It is to be determined at which strain along [0001] under uniaxial stress a mean nearest-neighbour distance of 2.6935 Å ± 0.0010 Å is obtained for Cd3TeSe2 (P3m1). PET-MAD-S 1.6 calculations are run in UPET 0.3.1 for this. Runs can be performed at the following settings only: 0, +0.75, +1.5 and +2.25 %.

A starting run at 0 % yields 2.6827 Å. It is known that stretching a crystal usually moves its atoms apart. With the current value too low, the search was therefore moved to +1.5 %, which gave 2.6916 Å. The last step went the right way but not far enough, so +2.25 % is tried next. It gives 2.6967 Å. The search ends without a setting inside the tolerance. Of the two neighbouring settings +1.5 % and +2.25 %, whose results enclose the target of 2.6935 Å, the closer one is +1.5 %, at 2.6916 Å. Linear interpolation between them places 2.6935 Å at about +1.78 %.